# Finding the pressure at which NbPb2BiO6 (P4/mmm) reaches a target density

The aim is to find the pressure at which NbPb2BiO6 (P4/mmm) has a density of 9.016 g/cm³, to within 0.020 g/cm³. I use r2SCAN in the unnamed code. The settings I can compute are limited to 0, 2, 4 and 6 GPa.

Starting at 0 GPa, I get 8.879 g/cm³. So far the result is too low. Because pressure raises the density, the next run used 2 GPa. It gives 9.016 g/cm³. This meets the target within the tolerance, which ends the search after two runs.